The search covers 10 crystals that contain strontium, with a target formation energy of -2.504 eV/atom and a tolerance of 0.040 eV/atom. Calculations are made with LAK in VASP, one candidate at a time. From previous calculations, the volume per atom is available for each candidate. These values are given below.

```
candidate            volume per atom (Å³)
SrS (rock salt)                     28.04
BaSrZrSnO6 (F-43m)                  14.44
SrTi2PbO6 (P-6m2)                   13.87
Sr2HfPbO6 (Fm-3m)                   14.77
SrSc2TiO6 (R32)                     12.98
SrCaTi2O6 (Cmcm)                    11.87
CsSrBrCl2 (P4mm)                    38.73
SrO (rock salt)                     17.64
SrHF (half-Heusler)                 16.57
BaSrScNbO6 (R3)                     14.08
```

For crystals that contain strontium, earlier calculations indicate that the formation energy is mostly higher where the volume per atom is larger. Candidates are selected with this in mind.

1. A formation energy of -2.802 eV/atom is obtained for SrTi2PbO6, the first candidate.
2. Since the value is too low, SrO is calculated next for its larger volume per atom of 17.64 Å³. The result is -3.026 eV/atom.
3. The value for SrO departs from the target despite the rule of thumb, indicating that the volume per atom is not decisive by itself. The search proceeds. Since the value is too low, SrS is calculated next for its larger volume per atom of 28.04 Å³. The result is -2.493 eV/atom.

This matches -2.504 eV/atom within the tolerance, so the search is concluded with this crystal.